The question is which of 11 crystals that contain selenium has a maximum zone-centre phonon frequency without LO shift of 284 cm⁻¹, within 5 cm⁻¹. The maximum zone-centre phonon frequency without LO shift is calculated for one candidate at a time with PBEsol+D3 in SIESTA.

From earlier calculations, the volume per atom of each candidate is already known:

```
candidate,structure,volume per atom (Å³)
In2SeS,P6_3mc,26.936
Hg2SeS,P3m1,26.876
GaIn3Se4,P3m1,27.292
Na3LuCdSe4,P-43m,27.262
AlGaIn2Se6,P-6m2,24.408
CdCu2SiSe2S2,Fmm2,20.095
Zn3Te2Se,P3m1,26.101
Ga4TeSe2S,P3m1,24.540
RbMg2AsSe,I-4m2,31.610
In4TeSe2S,P3m1,29.346
In2TeSe,R3m,31.568
```

Earlier results for crystals that contain selenium show that those with a larger volume per atom mostly have a lower maximum zone-centre phonon frequency without LO shift, which helps guide the choice of the next candidate.

For the first candidate, Hg2SeS, the calculated maximum zone-centre phonon frequency without LO shift is 290 cm⁻¹. Being too high, this calls for a candidate with a volume per atom that is larger. Na3LuCdSe4, at 27.262 Å³, gives 272 cm⁻¹. Being too low, this calls for a candidate with a volume per atom that is smaller. In2SeS, at 26.936 Å³, gives 282 cm⁻¹. This crystal fits the requirement, so no further candidates need to be checked.